### The transverse strain of FeCo (Cmmm) versus the strain along [001] under uniaxial stress, and where it meets the target

At what strain along [001] under uniaxial stress does FeCo (Cmmm) get a transverse strain of -0.211 %, within 0.020 %? Calculations with SCAN in VASP answer that. Keep in mind that calculations could only be done for -1, -0.5, +0.5 and +1 %.

The first run, at +0.5 %, gives -0.112 %. So far the result is too high, and a crystal that is stretched in one direction usually shrinks across it. That points to +1 %, and running it gave -0.220 %. That matches -0.211 % within tolerance, so the search is done. Between the runs, an interpolation puts exactly -0.211 % at roughly +0.958 %.